Strain along [0001] under uniaxial stress as a means to set the density of TaVC2 (R-3m)

For TaVC2 (R-3m), the density is to reach 10.41 g/cm³, within 0.01 g/cm³. The strain along [0001] under uniaxial stress needed for this is found with PBE calculations in CP2K 2026.2. Values can be obtained at 0, +0.75, +1.5 and +2.25 %, but not in between.

The first run, at 0 %, gives 10.50 g/cm³. The result so far is too high. Since stretching a crystal usually lowers its density, the next setting is +0.75 %. It gives 10.45 g/cm³.

A straight line through the last two points crosses the target at about +1.35 %. The run at +1.5 %, the nearest setting, gives 10.41 g/cm³. This meets the target of 10.41 g/cm³ within the tolerance. The search is complete.